We go through 12 sheets that contain selenium one at a time, computing the electron affinity with LDA in CP2K 2026.2, until one lands within 0.070 eV of 5.496 eV. Earlier calculations give the band gap for each candidate, listed in the table below.

<table>
<tr><th>candidate</th><th>form</th><th>band gap (eV)</th></tr>
<tr><td>Zr2Se3S</td><td>2 layers</td><td>0.2</td></tr>
<tr><td>Sb4Se5S</td><td>single layer</td><td>0.8</td></tr>
<tr><td>Ge8Te5Se3</td><td>single layer</td><td>0.7</td></tr>
<tr><td>ZrSe2</td><td>single layer</td><td>0.3</td></tr>
<tr><td>Sn2SeS</td><td>single layer</td><td>0.9</td></tr>
<tr><td>Sc2TeSeS</td><td>single layer</td><td>0.9</td></tr>
<tr><td>Bi3SbTe4Se2</td><td>single layer</td><td>0.8</td></tr>
<tr><td>SnSe2</td><td>5 layers</td><td>0.4</td></tr>
<tr><td>Bi4Se5S</td><td>single layer</td><td>0.8</td></tr>
<tr><td>Bi3SbTeSe5</td><td>single layer</td><td>0.7</td></tr>
<tr><td>GeSnSe2S2</td><td>single layer</td><td>0.2</td></tr>
<tr><td>GeAsSe</td><td>3 layers</td><td>1.6</td></tr>
</table>

For sheets that contain selenium, earlier results link a larger band gap to a smaller electron affinity in most cases. That guides which candidate comes next.

The calculation for ZrSe2, our first pick, gives 5.364 eV. We need a higher value and turn to Zr2Se3S, with a smaller band gap of 0.2 eV. It returns 5.497 eV. This is the crystal we want, and the search ends.